Identifying crystals of space group P1 that contain oxygen with a target bulk modulus

Which of 11 crystals of space group P1 that contain oxygen has a bulk modulus of 47.5 GPa, within 4.0 GPa? To answer this, the bulk modulus is calculated candidate by candidate at the MACE-MPA-0 level using MACE 0.3.16. Previously computed values of the volume per atom are collected for all candidates in the following table.

```
candidate,volume per atom (Å³)
AlGa6InO12,11.211
YInSiGeO7,13.410
Mg2Zn5CdO8,12.839
Si2As3PO14,10.901
CdSiGeSnO7,12.894
W2MoTeO12,14.078
TaSbO5,14.228
ZrSiGeSnO8,20.572
Si3GeC2S2O2,16.628
Si3CO8,14.704
MgZnCdO3,13.751
```

For crystals of space group P1 that contain oxygen, earlier data suggest that the bulk modulus is mostly lower where the volume per atom is larger, which is used to direct the search.

The initial calculation, for W2MoTeO12, returns a bulk modulus of 76.5 GPa. As this exceeds the target, a crystal with a larger volume per atom is chosen next: Si3CO8, with 14.704 Å³, which gives 46.3 GPa. This crystal therefore meets the criterion of 47.5 GPa, and the search concludes after two runs.